This brief looks among 15 films that contain oxygen for one with an ionisation energy of 4.18 eV, with a tolerance of 0.10 eV. Runs use PBE in GPAW, one candidate at a time. The table below lists the mean nearest-neighbour distance of every candidate, taken from earlier calculations.

```
candidate       crystal structure                     film  mean nearest-neighbour distance (Å)
Ba2LaTaO6(010)               C2/m                    6.1 Å                                2.151
InCu3O2(0001)                R-3m                   13.1 Å                                1.964
GeSnO4(100)                 I-4m2                    3.9 Å                                1.883
ZrHf2TiO8(010)               Cmm2                    6.8 Å                                1.960
HfSnO4(010)                  Cmmm                   10.3 Å                                2.040
LaYO3(11-20)                 P3m1                    7.6 Å                                2.221
HfO2(100)                P4_2/nmc                   14.4 Å                                2.052
In2Ge2O7(110)                C2/m                   16.0 Å                                1.852
ZnO(10-10)                      –  11 Å, Zn at the surface                                1.944
HfGeO4(100)                  Cmmm                    9.8 Å                                1.927
CdPdO2(110)                  Pmna                    5.3 Å                                2.035
NaAlO2(010)                Pna2_1                   10.6 Å                                1.887
InCuO2(11-20)                 R3m                    7.0 Å                                1.982
ScAl3O6(10-10)              P-3m1                   10.9 Å                                1.879
MgSn2O3(010)               P2_1/m                    6.0 Å                                2.065
```

For films that contain oxygen, earlier results show mean nearest-neighbour distance and ionisation energy mostly moving in opposite directions: a larger mean nearest-neighbour distance usually means a lower ionisation energy. I pick candidates accordingly.

I start with InCuO2(11-20), which gives 4.61 eV. The result is above the target. Next is CdPdO2(110), whose mean nearest-neighbour distance is larger at 2.035 Å. It gives 5.12 eV. The run for CdPdO2(110) goes against the tendency. Other factors besides the mean nearest-neighbour distance matter. Being too high, the result led to the choice of Ba2LaTaO6(010), a crystal with a larger mean nearest-neighbour distance of 2.151 Å, which yielded 4.50 eV. A linear estimate places the target at about 2.211 Å in mean nearest-neighbour distance. Among the remaining crystals, LaYO3(11-20) (2.221 Å) is nearest. Its result is 4.19 eV. This is the crystal I was looking for, so the search ends here.